Control of lattice parameter c in MgSnTeSe (P-6m2) by pressure

This study identifies, by calculation, the pressure required for the lattice parameter c of MgSnTeSe (P-6m2) to equal 15.959 Å within 0.010 Å. All runs use rev-vdW-DF2 as implemented in VASP. No settings other than 0, 0.5, 1 and 1.5 GPa were included in the calculations.

The search begins at 0 GPa, where the value is 16.160 Å.

The result to date is too high. It is established that pressure usually shortens the lattice parameters, so the search continues with 0.5 GPa, for which a value of 16.035 Å is obtained.

A linear estimate based on the last two runs places the target near 0.80 GPa. The closest setting available is 1 GPa, which yields 15.959 Å.

Agreement with 15.959 Å is thus achieved within the tolerance, concluding the search after three runs.

All calculations are summarised in the following table, in chronological order.

| pressure (GPa) | c (Å) |
|---|---|
| 0 | 16.160 |
| 0.5 | 16.035 |
| 1 | 15.959 |